Selecting from crystals of space group P-43m by mean nearest-neighbour distance

Among 12 crystals of space group P-43m, we look for a mean nearest-neighbour distance of 2.35 Å, give or take 0.03 Å. The candidates are calculated one after another using LDA in GPAW. Here are the candidates together with their known mean atomic mass.

| candidate | mean atomic mass (u) |
|---|---|
| Ga4SbP3 | 61.7 |
| AlGa3P4 | 45.0 |
| Mg3Cd5Si4 | 62.3 |
| In4SbAs3 | 100.7 |
| GaIn3As4 | 89.2 |
| Lu3YNi4Sb4 | 111.3 |
| AlB3N4 | 14.4 |
| Si3Ge5 | 55.9 |
| Al3InSb4 | 85.4 |
| Ca4SiBr4 | 56.4 |
| Hg4Te3Se | 158.0 |
| NbCu3O4 | 43.4 |

In earlier results for crystals of space group P-43m, mean atomic mass and mean nearest-neighbour distance mostly rise together: a higher mean atomic mass tends to mean a larger mean nearest-neighbour distance.

First up is In4SbAs3. Its mean nearest-neighbour distance is 2.64 Å. Too high. We move to Mg3Cd5Si4, whose mean atomic mass is lower at 62.3 u, and get 2.70 Å. The rule of thumb does not hold for Mg3Cd5Si4, whose result moved away from the target. Other factors besides the mean atomic mass matter, so we carry on. Since the result is above the target, we pick a crystal with a lower mean atomic mass, namely AlB3N4 (14.4 u). It gives 1.63 Å. From a straight line through the last two points, the target should sit at a mean atomic mass of about 46.6 u. AlGa3P4, at 45.0 u, is the closest one left and gives 2.35 Å. That meets the target of 2.35 Å, and this crystal is the one we were after.